You vary the thickness of a film with (100) faces for Al2O3 (C2/m) until its ionisation energy comes to 6.806 eV within 0.008 eV. The calculations run in CP2K with revPBE+D3(BJ). A separate PBEsol relaxation fixed the crystal structures before this step. For this task, you pick your runs from 5.7, 11.5, 17.2 and 22.9 Å and from nothing else.

The first run, at 5.7 Å, gives 6.978 eV. The first value is too high, and the setting behind it already lies at the edge of the range. The remaining candidates all lie on one side, and 11.5 Å comes next. It yields 6.959 eV. Still short of the target, you push on to 17.2 Å. The result is 6.858 eV. The direction is right and the step too small. A run at 22.9 Å, further on, gives 6.809 eV. The value is within the tolerance, and the search ends after four runs.

For reference, the table below repeats each run from this section in the order in which it was performed.

```
thickness (Å)  ionisation energy (eV)
5.7                             6.978
11.5                            6.959
17.2                            6.858
22.9                            6.809
```